## A beginner's guide to choosing among crystals that contain boron by band gap

The task is to pick, from 9 crystals that contain boron, the one whose band gap is 4.42 eV within 0.20 eV. We work through the candidates one by one, using RPBE in Quantum ESPRESSO.

From earlier calculations, we already know the mean nearest-neighbour distance of each candidate. They are listed here.

| candidate | structure | mean nearest-neighbour distance (Å) |
|---|---|---|
| AlBN2 | P-4m2 | 1.706 |
| NiB | NiAs type | 1.935 |
| B4PN3 | P-43m | 1.674 |
| Al2InBN4 | P-42m | 1.792 |
| BN | wurtzite | 1.570 |
| AlBN2 | P3m1 | 1.653 |
| AlInB2N4 | P3m1 | 1.686 |
| B2PN | R3m | 1.697 |
| FeB4 | Pnnm | 1.768 |

When we look at earlier results for crystals that contain boron, a larger mean nearest-neighbour distance tends to go with a smaller band gap. That gives us a sensible way to choose.

1. We start with B2PN. The calculation gives 0.46 eV.
2. We are below the target, so we go to BN, whose mean nearest-neighbour distance of 1.570 Å is smaller. This gives 5.35 eV.
3. We are above the target, so we go to AlBN2 (P3m1), whose mean nearest-neighbour distance of 1.653 Å is larger. This gives 4.33 eV.

We are now close enough to the target of 4.42 eV, and this crystal is the one we wanted.